## Finding the biaxial strain in the (0001) plane at which Ga6AsN5 (P31m) reaches a target band gap

For Ga6AsN5 (P31m), the biaxial strain in the (0001) plane giving a band gap of 0.738 eV within 0.006 eV is located with PBE calculations in VASP 6.6.1. Computations were restricted to -0.8, 0, +0.8 and +1.6 %.

We start at 0 %, which gives 0.824 eV. The result is above the target. To find the direction, a second run is made at +0.8 %, which gives 0.785 eV. From a straight line through the last two results, the target lies at about +1.76 %. We run at +1.6 %, the nearest setting available, and obtain 0.737 eV. This is within tolerance of the target, and the search ends.